Calculations with PBEsol in VASP, made for one candidate at a time, are used to identify which of 10 films that contain cadmium has an electron affinity of 5.5 eV, within 0.1 eV. Earlier calculations give the mean nearest-neighbour distance of each candidate, as listed below.

| candidate | crystal structure | film | mean nearest-neighbour distance (Å) |
|---|---|---|---|
| CdCoF4(010) | Cmmm | 6.9 Å | 2.07 |
| BaCdSbF(100) | P4/nmm | 4.6 Å | 2.65 |
| Zn3Cd2F10(001) | – | 8 Å, Cd at the surface | 2.01 |
| ZnCdO2(11-20) | R3m | 6.7 Å | 1.96 |
| CdTe(11-20) | wurtzite | 13.8 Å | 2.78 |
| CdGeN2(11-20) | P3m1 | 4.9 Å | 1.90 |
| MgCd2Te2Se(11-20) | P3m1 | 8.9 Å | 2.66 |
| Sr2Cd3O5(001) | – | 12 Å, Sr at the surface | 2.35 |
| MgCdO2(10-10) | R-3m | 3.6 Å | 2.09 |
| Cd4Te2SeS(010) | Cm | 11.0 Å | 2.60 |

Guided by earlier results for films that contain cadmium, in which a larger mean nearest-neighbour distance mostly came with a smaller electron affinity, the search picks its candidates accordingly.

As a starting point, MgCd2Te2Se(11-20) is calculated, giving an electron affinity of 3.8 eV.

A smaller mean nearest-neighbour distance is needed after this low result, and CdCoF4(010), at 2.07 Å, is calculated next, giving 5.4 eV.

With this value inside the tolerance, the search is complete after two runs.